Calculations with LDA in SIESTA are made one candidate at a time to find which of 11 sheets that contain tellurium has an electron affinity of 5.168 eV, within 0.040 eV. The crystal structures had been relaxed beforehand with PBE+D3(BJ).

Values of band gap for all candidates are available from previous calculations:

```json
[
  {"candidate": "InTe", "form": "single layer", "band gap (eV)": 1.5},
  {"candidate": "BiSbTe2Se", "form": "3 layers", "band gap (eV)": 0.3},
  {"candidate": "MnBi2Te4", "form": "2 layers", "band gap (eV)": 0.5},
  {"candidate": "CrSiTe3", "form": "2 layers", "band gap (eV)": 0.4},
  {"candidate": "CaAsTe3", "form": "3 layers", "band gap (eV)": 0.5},
  {"candidate": "Sc2Te3", "form": "3 layers", "band gap (eV)": 0.2},
  {"candidate": "Bi3SbTe3Se3", "form": "single layer", "band gap (eV)": 0.5},
  {"candidate": "CuTe2Cl", "form": "single layer", "band gap (eV)": 0.9},
  {"candidate": "WTeSe", "form": "4 layers", "band gap (eV)": 0.6},
  {"candidate": "GaTe", "form": "4 layers", "band gap (eV)": 0.4},
  {"candidate": "BiSb3Te3Se3", "form": "2 layers", "band gap (eV)": 0.4}
]
```

In earlier results for sheets that contain tellurium, the electron affinity is mostly smaller when the band gap is larger. This relation is used to select the next candidate.

First, Bi3SbTe3Se3 is calculated. Its electron affinity is 4.958 eV. This is below the target, so the next candidate has a smaller band gap: BiSbTe2Se, with a band gap of 0.3 eV. It gives 4.747 eV. For BiSbTe2Se, the result departed from the target, in contrast to the expected trend. This shows that the band gap alone does not decide the result. The search continues. With the result too low, the search turns to a smaller band gap. Sc2Te3, with 0.2 eV, gives 5.155 eV. This matches the target within the tolerance, so this crystal is the one sought.